At what biaxial strain in the (001) plane does Na2LiS3 (Amm2) attain a band gap of 0.586 eV, to within 0.003 eV? Calculations with PBE in VASP 6.6.1 are used to answer this. Structural relaxation was carried out beforehand with a different method, PBEsol. Calculations are available only at the following settings: -2, -1, 0, +1 and +2 %.

A first calculation is made at 0 % and returns 0.576 eV. The value is too low. Since one run alone does not indicate the direction, a further calculation is performed at +2 %. It yields 0.593 eV. A linear estimate from the last two runs places the target near +1.2 %. The closest setting available is +1 %, which yields 0.585 eV. The result lies within the tolerance, so the search is concluded.